The exercise asked at which thickness of a film with (11-20) faces the ionisation energy of LiBC (P6_3/mmc) reached 4.17 eV, within 0.04 eV. Calculations with PBE in VASP 6.6.1 were used to answer it. Calculations were limited to the settings 4.1, 5.5, 6.9 and 8.2 Å.

At 8.2 Å, the first calculation gave 4.58 eV.

With the first run at the end of the available range and its result too high, every remaining candidate lay on one side. We took 5.5 Å next and obtained 4.19 eV.

This was within the tolerance of the target, and the search ended after two runs.